### Which of the crystals that contain niobium meets a set net spin moment per atom

The aim was to find which of 14 crystals that contain niobium had a net spin moment per atom of 0.57 μB, within 0.03 μB. The net spin moment per atom was calculated for one candidate at a time with r2SCAN in the unnamed code. All structures were taken from prior relaxations with PBEsol. The table below records the density of states near the Fermi level of each candidate, taken from earlier calculations.

```
candidate  structure  DOS within 0.2 eV of the Fermi level (states/eV per atom)
NbMnB           Fmmm                                                       0.67
ErNbO4         I-4m2                                                       0.92
NbVO4          I-4m2                                                       0.29
TiNbO4         P-4m2                                                       0.58
TiNbO4         I-4m2                                                       0.43
ErNbMo2         P2/m                                                       0.89
Nb4CrN5       I4/mmm                                                       0.41
NbMnGa2       Pmn2_1                                                       0.53
NbCoCu          Imma                                                       0.98
NbCrN2          R-3m                                                       0.48
NbVO4           Cmmm                                                       0.41
Nb3CrN4         C2/m                                                       0.40
NbMnSn2         P2_1                                                       0.59
Sr2NbRuO6       I4/m                                                       0.29
```

For crystals that contain niobium, earlier results indicated that the net spin moment per atom was mostly larger when the density of states near the Fermi level was higher. Candidates were picked on that basis.

The first candidate was ErNbMo2, with a calculated net spin moment per atom of 0.77 μB. The result lay above the target. The next candidate, NbMnB, had a lower density of states near the Fermi level (0.67 states/eV per atom) and gave 0.73 μB. Since the value exceeded the target, NbMnGa2 was chosen for its lower density of states near the Fermi level of 0.53 states/eV per atom. Its result was 0.60 μB. This crystal met the target, so the search stopped here.